The task is to find the isotropic strain that brings the shortest interatomic distance of Pt (fcc) to 2.684 Å, within 0.008 Å. Each run is an r2SCAN calculation in the unnamed code. Only the settings -5.98, -3.6, -2.79, -0.53, 0, +1.23, +1.26 and +4.6 % are open to us.

First run: at 0 %, the result is 2.786 Å.
At this point the value is too high. A known fact helps here: stretching the lattice lengthens the bonds. It points the search toward −3.6 %. The value for −3.6 % is 2.687 Å.
The result is close enough to 2.684 Å. The search is complete after two runs.